This search looks for the pressure at which the lattice parameter a of ZrTiN2 (P4/mmm) comes to 3.1337 Å, within 0.0010 Å, using r2SCAN in VASP. The available runs cover 0, 1.5, 3 and 6 GPa and no other settings.

The first run, at 0 GPa, gives 3.1454 Å. Because pressure usually shortens the lattice parameters, a result that is too high points to 3 GPa as the next setting. That run gives 3.1339 Å. That is within the tolerance, which ends the search after two runs.